Calculations with VASP, using PBEsol, are performed candidate by candidate in order to find which of 10 films that contain gallium has an electron affinity of 4.272 eV, within 0.030 eV.

The band gap of every candidate is already known from previous calculations. The values are as follows.

| candidate | crystal structure | film | band gap (eV) |
|---|---|---|---|
| Ga2Te3(11-20) | R-3m | 8.1 Å | 0.741 |
| Ga3AsP2(110) | Cmc2_1 | 7.6 Å | 1.587 |
| AlGaS3(100) | C2/m | 7.6 Å | 0.739 |
| Al2Ga3Sb4P(100) | Imm2 | 8.5 Å | 0.338 |
| GaIn2AsP2(010) | Imm2 | 18.4 Å | 0.771 |
| GaAlSb2(11-20) | P3m1 | 8.7 Å | 0.916 |
| NaLiGa2Te4(100) | I-4 | 16.9 Å | 1.474 |
| GaBN2(11-20) | R3m | 7.2 Å | 1.767 |
| GaIn3P4(11-20) | R3m | 4.1 Å | 1.743 |
| GaAlAs2(11-20) | P3m1 | 12.0 Å | 1.097 |

In earlier results for films that contain gallium, the band gaps and electron affinities have mostly moved in opposite directions, a larger band gap usually meaning a smaller electron affinity. The selection follows this pattern.

The first candidate is AlGaS3(100), whose electron affinity comes out at 5.462 eV. As the result exceeds the target, the next candidate should have a larger band gap. GaIn3P4(11-20), with 1.743 eV, yields 3.713 eV. A straight line through the last two results puts the target at a band gap of about 1.422 eV. Of the remaining candidates, NaLiGa2Te4(100) comes nearest (1.474 eV), and it gives 3.870 eV. Of the candidates not yet calculated, GaIn2AsP2(010), with a band gap of 0.771 eV, lies nearest to the linear estimate of 0.785 eV. It gives 4.194 eV. Joining the last two results by a straight line suggests a band gap near 0.602 eV. Among those left, Ga2Te3(11-20) (0.741 eV) is the nearest and gives 4.503 eV. Taken together, the results so far and the rule that guided the search require the sought crystal to have a band gap between 0.741 eV and 0.771 eV, yet none of the candidates still untried falls within that interval. The closest result, 4.194 eV, was that of GaIn2AsP2(010).